# Finding the biaxial strain in the (110) plane that gives Sr2SnO4 (I4/mmm) the wanted volume per atom

The target was a volume per atom of 14.614 Å³ for Sr2SnO4 (I4/mmm), with a tolerance of 0.030 Å³, and the setting to find was the biaxial strain in the (110) plane. All runs used PBEsol in VASP. Only the settings -1.6, -0.8, 0, +0.8 and +1.6 % were available for runs, so I could not check anything in between.

My first run was at +0.8 %. It gave 14.949 Å³. With the result too high, I used the fact that stretching a crystal usually gives it more volume to pick the side of the next step. 0 % gave 14.808 Å³. Drawing a straight line through the last two results put the target at roughly -1.10 %, so I ran the closest available setting, -0.8 %. It gave 14.669 Å³. Right direction, not far enough. The next run, further along at -1.6 %, gave 14.533 Å³. Neither -1.6 % nor -0.8 % gave a result within the tolerance, although these two neighbouring settings straddled 14.614 Å³. Interpolating linearly between them gave about -1.12 %. Of the two, -0.8 % came closest with 14.669 Å³.